## Selecting from crystals of space group P4_2/mmc by maximum zone-centre phonon frequency without LO shift

Target maximum zone-centre phonon frequency without LO shift 497 cm⁻¹, tolerance 20 cm⁻¹, among 8 crystals of space group P4_2/mmc. Calculations one candidate at a time, r2SCAN in the unnamed code. Volume per atom of each candidate, from earlier calculations:

```
candidate  volume per atom (Å³)
TaW3                       16.6
CuSe                       20.9
CuS                        17.8
NiO                         9.6
LiPbP                      26.2
PtO                        12.9
LiCuS                      14.3
CuO                        10.7
```

For crystals of space group P4_2/mmc, volume per atom and maximum zone-centre phonon frequency without LO shift have mostly moved in opposite directions in earlier results: a larger volume per atom, a lower maximum zone-centre phonon frequency without LO shift. Candidates are picked accordingly.

Starting with CuSe, the maximum zone-centre phonon frequency without LO shift comes out as 245 cm⁻¹. A smaller volume per atom should raise the result. Candidate LiCuS (14.3 Å³) gives 483 cm⁻¹. The target was 497 cm⁻¹, and this crystal meets it. Search stopped after two runs.